Here the biaxial strain in the (11-20) plane is varied until the calculated density of NiO (R-3m) lies within 0.02 g/cm³ of 6.86 g/cm³. All runs use rigid-ion Morse in LAMMPS. Runs are possible only at the following settings: -2.4, -1.2, 0, +1.2 and +2.4 %.

A first calculation at +1.2 % yields 6.64 g/cm³.

It is known that stretching a crystal usually lowers its density. With the value so far too low, the workflow continues on the side this indicates and calculates 0 %, which yields 6.75 g/cm³.

From the last two points, a linear estimate places the target at roughly −1.2 %. The run at −1.2 %, the closest setting on offer, returns 6.85 g/cm³.

This meets the target within the allowed tolerance, and the search ends with three runs in total.